Matching a set defect formation energy among aluminium vacancies

Among 11 aluminium vacancies, one with a defect formation energy of 8.7 eV, within 0.2 eV, is sought. Each candidate gets its own PET-OMat-S calculation in UPET. Earlier calculations give the outward shift of the neighbours of every candidate:

```json
[
  {"candidate": "Al4In2P5N", "crystal structure": "Cm", "defect": "Al vacancy (site 3 of 4), cell of 23 atoms", "mean outward shift of neighbours (Å)": -0.63},
  {"candidate": "Al6GaP7", "crystal structure": "Cm", "defect": "Al vacancy (site 5 of 6), cell of 41 atoms", "mean outward shift of neighbours (Å)": -0.10},
  {"candidate": "GaAlAs2", "crystal structure": "P3m1", "defect": "Al vacancy (site 2 of 3), cell of 35 atoms", "mean outward shift of neighbours (Å)": -0.16},
  {"candidate": "Al6SbAs3P2", "crystal structure": "Cm", "defect": "Al vacancy (site 1 of 4), cell of 35 atoms", "mean outward shift of neighbours (Å)": 0.01},
  {"candidate": "Nb3Al", "crystal structure": "Pm-3n", "defect": "Al vacancy, cell of 31 atoms", "mean outward shift of neighbours (Å)": 0.00},
  {"candidate": "GaAlP2", "crystal structure": "Cm", "defect": "Al vacancy (site 3 of 3), cell of 35 atoms", "mean outward shift of neighbours (Å)": -0.07},
  {"candidate": "GaAl3N4", "crystal structure": "P3m1", "defect": "Al vacancy (site 3 of 3), cell of 31 atoms", "mean outward shift of neighbours (Å)": 0.21},
  {"candidate": "Al3B5N8", "crystal structure": "Cm", "defect": "Al vacancy (site 1 of 3), cell of 31 atoms", "mean outward shift of neighbours (Å)": 0.03},
  {"candidate": "AlN", "crystal structure": "P6_3/mmc", "defect": "Al vacancy, cell of 47 atoms", "mean outward shift of neighbours (Å)": 0.09},
  {"candidate": "TiAl6W", "crystal structure": "C2/m", "defect": "Al vacancy (next to 8 Al, 3 Ti and 1 W), cell of 23 atoms", "mean outward shift of neighbours (Å)": -0.04},
  {"candidate": "Al3Ga3SbAs5", "crystal structure": "P3m1", "defect": "Al vacancy (site 2 of 3), cell of 35 atoms", "mean outward shift of neighbours (Å)": -0.14}
]
```

Earlier results for aluminium vacancies show that those with a larger outward shift of the neighbours mostly have a higher defect formation energy. This guides the choice.

The first candidate is the Al vacancy in Al6GaP7. Its defect formation energy comes out as 5.2 eV.

To raise the result, the next crystal has a larger outward shift of the neighbours: the Al vacancy in AlN, at 0.09 Å. Its calculation gives 8.2 eV.

Since the value is too low, the Al vacancy in GaAl3N4 is tried next for its larger outward shift of the neighbours of 0.21 Å. It gives 8.8 eV.

Done. The Al vacancy in GaAl3N4 gives 8.8 eV, within range of 8.7 eV, after three runs.